# The gap between filled and empty levels of selenium-doped crystals: a screening for a specified value

The question is which of 14 selenium-doped crystals has a gap between filled and empty levels of 3.57 eV, within 0.10 eV. The gap between filled and empty levels is calculated for one candidate at a time with r2SCAN+D3(BJ)-ATM in the unnamed code. The change in volume per atom of each candidate is known from earlier calculations and is listed below.

```
candidate	crystal structure	defect	change in volume (%)
Si2N2O	Cmc2_1	Se-doped, cell of 60 atoms	1.21
SrTiO3	I4/mcm	Se-doped, cell of 40 atoms	5.12
ZnS	P6_3mc	Se-doped, cell of 48 atoms	0.63
La2O3	P-3m1	Se-doped, cell of 45 atoms	4.16
In6As5P	P3m1	Se-doped, cell of 48 atoms	0.91
NbAlO4	C2/m	Se-doped, cell of 48 atoms	3.02
LiTaO3	R3c	Se-doped, cell of 40 atoms	4.86
WMoS4	Cm	Se-doped, cell of 36 atoms	0.69
GeBiTe3	P-31m	Se-doped, cell of 30 atoms	-0.85
Al2Ga2As3P	P-4m2	Se-doped, cell of 32 atoms	0.86
Al2InAsP2	P3m1	Se-doped, cell of 54 atoms	-0.03
Ta2O5	Cmmm	Se-doped, cell of 42 atoms	-0.10
Ba2LaTaO6	R-3	Se-doped, cell of 30 atoms	4.46
MgO	rock salt	Se-doped, cell of 54 atoms	2.73
```

The choice of the next candidate is guided by earlier results for selenium-doped crystals, in which a larger change in volume per atom is mostly accompanied by a larger gap between filled and empty levels.

Beginning with Se-doped WMoS4, the calculation yields a gap between filled and empty levels of 1.07 eV. Because the result lies below the target, the choice falls on a crystal with a larger change in volume per atom, namely Se-doped La2O3 (4.16 %). The calculated value is 3.60 eV. This crystal is therefore the one sought, and the search ends here.